### Biaxial strain in the (110) plane required for a given volume per atom in Cd2SO (P4/mmm)

At what biaxial strain in the (110) plane does the volume per atom of Cd2SO (P4/mmm) come to 17.104 Å³, within 0.020 Å³? Calculations with r2SCAN in VASP 6.6.1 answer this. Results are available solely for -1, -0.5, 0, +0.5 and +1 %.

A first calculation at 0 % yields 16.902 Å³. The value so far is too low. Since stretching a crystal usually gives it more volume, the next run uses +1 %, which gives 17.091 Å³. The target of 17.104 Å³ is thus met within the tolerance.